Target elastic constant C12 within crystals that contain nitrogen

Task: among 12 crystals that contain nitrogen, find one with an elastic constant C12 of 141.02 GPa to within 6.00 GPa. Candidates are calculated one after another with PET-OMAD-S in UPET.

From earlier calculations we already know the formation energy for every candidate. Here they are:

```
candidate  structure  formation energy (eV/atom)
Ta6CN2          P312                       −0.96
SrHfC3N6          R3                       −0.71
Zr3Si3N8         P-6                       −1.21
CaSiBN        P4/nmm                       −0.67
HfNb3N4        P-6m2                       −1.47
TaV2N3           R32                       −1.37
RbN2          I4/mmm                       −0.20
Hf2Ti2C3N        R3m                       −1.22
Zn2PbN2        P-3m1                        0.26
ZrVCN            R3m                       −1.10
HfTiN2           R3m                       −1.56
Al6PN5          P3m1                       −1.19
```

In earlier results for crystals that contain nitrogen, those with a higher formation energy mostly showed a lower elastic constant C12. So we lean on the formation energy when choosing. Starting with RbN2: 15.88 GPa. Below target. Next is HfTiN2, with a lower formation energy (−1.56 eV/atom). Result: 144.92 GPa. This one fits 141.02 GPa within the tolerance, so the search ends here after two runs.